Runs with PBEsol in SIESTA 5.4.2 were used to locate the thickness of a film with (110) faces at which the band gap of HgTe (zinc blende) equals 0.98 eV to within 0.03 eV. Runs are restricted to the following settings: 7, 9.3, 11.6 and 14 Å.

Starting at 11.6 Å, the result is 0.77 eV.
That is too low, and one run does not show which way to go, so the second run is at 14 Å. It gives 0.61 eV.
The direction was wrong. A run on the other side, at 7 Å, gives 1.18 eV.
The results at 7 Å and 11.6 Å fall on either side of the target, so 9.3 Å was chosen between them. It gives 0.99 eV.
With this result inside the tolerance, the search is complete after four runs.